This section asks one question. What strain along [100] under uniaxial stress gives LaYAl2O6 (I-42m) a minimum direct gap of 5.479 eV, within 0.007 eV? Runs with HSE06@PBE in GPAW 26.7.0 settle it. These calculations start from structures relaxed beforehand with PBEsol. We can compute results at -1.6, -0.8, 0, +0.8 and +1.6 %, and at no other setting.

First, a run at 0 %. It gives 5.459 eV. This is too low. One run does not show which way to go. So a second run is made at +0.8 %. It gives 5.477 eV. With 5.477 eV at +0.8 %, the target is met. This took two runs.